We ask at which biaxial strain in the (001) plane the volume per atom of AlInAsP (Pmm2) reaches 25.32 Å³, within 0.02 Å³, and answer with RPBE calculations in VASP. Runs are available at -1.5, -1, -0.5 and 0 % and at no other setting.

The search begins at 0 %, which gives 25.46 Å³.

It is known that stretching a crystal usually gives it more volume. As the present result is too high, the search continues with -0.5 % and finds 25.33 Å³. That meets the target of 25.32 Å³ within the tolerance, and the search stops after two runs.